For LaY3Se4 (Pm-3m), we look for the share of Y replaced by Bi at which the formation energy equals -1.945 eV/atom to within 0.070 eV/atom. Each run uses LDA in VASP. Only the settings 0, 33.3, 66.7 and 100 % can be computed, and the search is restricted to them.

The first run, at 66.7 %, gives -0.990 eV/atom. Too high, but a single run does not tell us the direction. At 100 % the result is -0.609 eV/atom.

Reversing direction, the run at 33.3 % returns -1.427 eV/atom. Since the last step fell short, we go on to 0 %, which returns -1.916 eV/atom. That meets the target of -1.945 eV/atom within the tolerance. The search ends after four runs.